Searching crystals that contain selenium for a crystal with a wanted formation energy

Which of 15 crystals that contain selenium has a formation energy of −0.1636 eV/atom, within 0.0300 eV/atom? We calculate the formation energy one candidate at a time with PET-MAD-S 1.6 in UPET. Each candidate's mean atomic mass is already available, as shown below.

```json
[
  {"candidate": "SnBi2Se4", "structure": "Cmme", "mean atomic mass (u)": 122},
  {"candidate": "ZnCd3Se4", "structure": "Pm", "mean atomic mass (u)": 90},
  {"candidate": "ZnHg2TeSe2", "structure": "Immm", "mean atomic mass (u)": 125},
  {"candidate": "Mg3Hg2Se5", "structure": "I-4m2", "mean atomic mass (u)": 87},
  {"candidate": "Hg3Te2Se", "structure": "P3m1", "mean atomic mass (u)": 156},
  {"candidate": "BeCd3SeS3", "structure": "P3m1", "mean atomic mass (u)": 65},
  {"candidate": "HgPbTeSe", "structure": "P3m1", "mean atomic mass (u)": 154},
  {"candidate": "Hf4SeS7", "structure": "R3m", "mean atomic mass (u)": 85},
  {"candidate": "ZnPb2SeS2", "structure": "P3m1", "mean atomic mass (u)": 104},
  {"candidate": "Hg2SeS", "structure": "P-4m2", "mean atomic mass (u)": 128},
  {"candidate": "SnBi2Se4", "structure": "I-4m2", "mean atomic mass (u)": 122},
  {"candidate": "Cd6TeSe2S3", "structure": "P4/mmm", "mean atomic mass (u)": 88},
  {"candidate": "Bi4Te2Se", "structure": "R-3m", "mean atomic mass (u)": 167},
  {"candidate": "Cu2HgSiSe2S2", "structure": "Fmm2", "mean atomic mass (u)": 72},
  {"candidate": "ZnCd3Te3Se", "structure": "R3m", "mean atomic mass (u)": 108}
]
```

In earlier results for crystals that contain selenium, candidates with a higher mean atomic mass were mostly those with a higher formation energy. This informs which one we try next.

1. The first result, for SnBi2Se4 (I-4m2), is −0.3362 eV/atom.
2. The value is too low, and ZnHg2TeSe2, having a higher mean atomic mass of 125 u, is therefore examined. It gives −0.1776 eV/atom.

That matches the target of −0.1636 eV/atom, so this is the crystal sought.